## The formation energy of crystals of space group I-4 that contain oxygen and a search for a target value

We have 13 crystals of space group I-4 that contain oxygen to choose from. We want one with a formation energy of -3.4486 eV/atom, give or take 0.0600 eV/atom. Each candidate is calculated in turn with SevenNet-0+D3(BJ) in SevenNet. Each candidate comes with a known mean atomic mass, listed here:

| candidate | mean atomic mass (u) |
|---|---|
| ZrHfGeSnO8 | 49.09 |
| ZrHfTiGeO8 | 43.18 |
| YNbSi2O8 | 30.50 |
| ZrHfSi2O8 | 37.82 |
| ZrHfSiGeO8 | 41.54 |
| SrHfTiPbO6 | 61.72 |
| BNO4 | 14.80 |
| ZrHfTi2O8 | 41.12 |
| SiGeSn2O8 | 38.84 |
| ZrHf2TiO8 | 52.01 |
| ZrTiGe2O8 | 34.36 |
| ZrSi2GeO8 | 29.00 |
| GaPO4 | 27.45 |

Earlier results for crystals of space group I-4 that contain oxygen link the two properties the opposite way: a higher mean atomic mass mostly comes with a lower formation energy. This holds for crystals of space group I-4 that contain oxygen, and we use it to guide the choice.

We start with ZrTiGe2O8. The result is -2.4638 eV/atom. The result is too high. We move to a higher mean atomic mass and take ZrHf2TiO8 (52.01 u). It gives -3.4441 eV/atom. This is the crystal we were looking for.